We calculate the volume per atom of CoSi2 (fluorite) with PBEsol in VASP 6.6.1 at several values of the biaxial strain in the (001) plane until it equals 12.11 Å³ within 0.02 Å³. Runs are possible only at -4.5, -3, -1.5 and 0 %.

At 0 %: 12.49 Å³. Because stretching a crystal usually gives it more volume, a value that is too high calls for −3 %. Result: 12.22 Å³. A linear estimate puts the target at about −4.2 %, so −4.5 % is next and gives 12.11 Å³. This is within the tolerance of the target, so the search ends.